The mean nearest-neighbour distance of Sr2HfSnO6 (I4/m) as a function of strain along [110] under uniaxial stress

Calculations with r2SCAN, done in the unnamed code, are used to find the strain along [110] under uniaxial stress at which the mean nearest-neighbour distance of Sr2HfSnO6 (I4/m) comes to 2.161 Å, within a tolerance of 0.001 Å. For reference, the available settings are -1, 0, +1 and +2 %, and no others.

At 0 %, the first calculation yields 2.168 Å. It is known that stretching a crystal usually moves its atoms apart. With the current value too high, the next setting to try is -1 %, which yields 2.162 Å. This lies within the tolerance, so the search ends after two runs.